**Which share of V replaced by Nb gives V (bcc) the wanted volume per atom?**

For V (bcc), the task is to find the share of V replaced by Nb at which the volume per atom comes to 16.5 Å³, give or take 0.2 Å³. The runs were done with PBEsol in Quantum ESPRESSO. Keep in mind that we can only run the calculations at 0, 25, 50, 75 and 100 %, so the answer has to be one of those settings.

A first run at 25 % gives 14.1 Å³.

This is below the target. With only one point it is not clear in which direction to move, so I tried 0 % next, which gives 12.9 Å³.

A straight line through the last two runs reaches the target at about 75 %. The nearest setting available is 75 %, which gives 16.4 Å³.

This is close enough to the target of 16.5 Å³, and the search ends after three runs.